Search over biaxial strain in the (110) plane for MgZn4O5 (I-4m2): the minimum direct gap should come to 1.037 eV within 0.008 eV. Calculations: WC, SIESTA. All geometries come from a prior relaxation with PBEsol. Runs are limited to 0, +1, +2 and +3 %.

The first run, at 0 %, gives 1.157 eV. The first run used a setting at one end of the available range, and its value came out too high. Only settings on one side remain, so the next run uses +2 %. It gives 1.053 eV. The last step moved toward the target but fell short, so +3 % is next. It gives 1.012 eV. No setting meets the tolerance. The target of 1.037 eV lies between the results for +2 % and +3 %, two neighbouring settings, but neither is close enough. The closer one is +2 %, at 1.053 eV. A straight line between the two results reaches 1.037 eV at about +2.4 %.